Target band gap for AlGaO3 (R3c): search over biaxial strain in the (0001) plane

The biaxial strain in the (0001) plane is sought at which AlGaO3 (R3c) has a band gap of 3.34 eV, to within 0.02 eV. The band gap is calculated with PBE using VASP. Calculations are available only at the following settings: -1.6, -0.8, 0, +0.8 and +1.6 %.

Starting at 0 %, the calculation returns 3.62 eV.

This is above the target, and a single run does not show which way to go, so a second run is made at −0.8 %. It gives 3.73 eV.

The linear estimate from the last two runs is about +2.04 %. The run is made at +1.6 %, the nearest available setting, and gives 3.35 eV.

This meets the target within the tolerance. In total, three runs were needed.